The task is to find the biaxial strain in the (100) plane at which the minimum direct gap of SrTiSnPbO6 (I-4) reaches 2.837 eV, to within 0.010 eV. Calculations with LDA in VASP are used to answer it. For this study, calculations are possible at -1.5, -0.75, 0, +0.75 and +1.5 % and at no other setting.

The initial run was made at 0 % and gave 2.897 eV. Too high, and the direction is not yet known, so a second point was taken at -0.75 %, giving 2.939 eV. A straight line through the last two runs suggests +1.07 %. The nearest setting that can be used is +0.75 %, giving 2.838 eV. This meets the target of 2.837 eV within tolerance. The search is complete after three runs.